For MgZn4S5 (I-4), we look for the thickness of a film with (100) faces that gives an electron affinity of 4.19 eV, to within 0.01 eV. Each run is a PBEsol calculation in VASP. We can carry out runs at 4.3, 8.6, 12.8 and 17.1 Å and at no other settings.

Our first calculation is made at 17.1 Å. It gives 4.44 eV.

An extreme setting was used first, and it produced a value above what we want. The search can only go one way from there. The next run, with 12.8 Å, gives 4.40 eV.

We moved in the right direction, but too little. The next run, further on at 8.6 Å, gives 4.30 eV.

The result has moved towards the target without reaching it, so we go further, to 4.3 Å, and find 4.19 eV.

This meets the tolerance, and no further runs are needed.